Goal: find the strain along [001] under uniaxial stress at which the volume per atom of NaLaW2O8 (I-4) is 14.47 Å³, give or take 0.01 Å³. The calculations are done with PET-OMat-S in UPET. The available settings are 0, +1, +2 and +3 %, and no others can be run.

Our first run is at 0 %, with a result of 14.39 Å³. Running +2 % next gives 14.56 Å³. The choice of side comes from the fact that stretching a crystal usually gives it more volume, and the value before it was too low.

The last two runs, joined by a straight line, point to about +0.9 %. So we take +1 %, the closest available setting, which gives 14.47 Å³. This falls inside the tolerance, so the search is finished.